Among 12 crystals that contain cadmium, a crystal with an effective hole mass of 0.415 mₑ, within 0.009 mₑ, is sought. Candidates are calculated one after the other with GLLB-SC in GPAW. The structures used here had been relaxed beforehand with PBEsol.

The following table lists the minimum direct gap of the candidates, taken from earlier calculations.

<table>
<tr><th>candidate</th><th>structure</th><th>minimum direct gap (eV)</th></tr>
<tr><td>Zn3CdSe4</td><td>P-43m</td><td>2.0</td></tr>
<tr><td>ZnCd3Se3S</td><td>Cm</td><td>1.6</td></tr>
<tr><td>ZnBeCd4Te4Se2</td><td>P3m1</td><td>1.0</td></tr>
<tr><td>BeCd3Se2S2</td><td>P3m1</td><td>2.0</td></tr>
<tr><td>Zn2CdS3</td><td>I-4m2</td><td>3.1</td></tr>
<tr><td>CdHgSnSe4</td><td>I-4</td><td>1.1</td></tr>
<tr><td>Mg2Cd4Te5Se</td><td>Pmm2</td><td>2.1</td></tr>
<tr><td>Zn3Cd3Te5S</td><td>Cm</td><td>1.3</td></tr>
<tr><td>MgCdSe2</td><td>P3m1</td><td>2.7</td></tr>
<tr><td>CaCd2P2</td><td>P-3m1</td><td>1.9</td></tr>
<tr><td>CdF2</td><td>P6_222</td><td>7.6</td></tr>
<tr><td>Zn3Cd3SeS5</td><td>Cm</td><td>2.6</td></tr>
</table>

For crystals that contain cadmium, it is known from earlier results that a larger minimum direct gap mostly goes with a larger effective hole mass. Candidates are chosen with this in mind.

1. A first calculation was made for CdHgSnSe4, giving 0.211 mₑ.
2. The value is too low. The search moves to a larger minimum direct gap. For CaCd2P2, with 1.9 eV, the result is 0.240 mₑ.
3. To bring the result up, a candidate with a larger minimum direct gap is needed. The next calculation is for Zn3Cd3SeS5, with a minimum direct gap of 2.6 eV, and gives 0.423 mₑ.

This is the crystal that was looked for, and no further candidates are examined. In total, three runs were required.